# Locating a chosen minimum direct gap among crystals that contain magnesium

Which of 10 crystals that contain magnesium has a minimum direct gap of 4.40 eV, within 0.10 eV? To find out, the minimum direct gap is calculated with GLLB-SC in GPAW 26.7.0 for one candidate at a time. Geometries were taken from an earlier relaxation with PBE. For every candidate the mean atomic mass is known in advance. The values are given below.

| candidate | structure | mean atomic mass (u) |
|---|---|---|
| MgZnHgTe3 | P3m1 | 112.18 |
| MgCdS2 | R3m | 50.21 |
| MgF2 | rutile | 20.77 |
| MgZnCdO3 | P3m1 | 41.68 |
| Mg3Zn5O8 | Imm2 | 32.99 |
| MgTe | wurtzite | 75.95 |
| Mg2Zn3Hg3S8 | P3m1 | 68.94 |
| MgZn3O4 | P-43m | 35.56 |
| MgZnO2 | P-6m2 | 30.42 |
| MgCd2Se2S | Imm2 | 73.19 |

In the search that follows, one guide is the trend seen earlier for crystals that contain magnesium: where the mean atomic mass is higher, the minimum direct gap is mostly smaller.

A first calculation, for MgZnHgTe3, yields a minimum direct gap of 0.93 eV.

Being too low, the value points to a lower mean atomic mass. Accordingly, MgTe (75.95 u) is calculated next, giving 4.43 eV.

That matches the target of 4.40 eV within the tolerance, so this is the crystal that was looked for.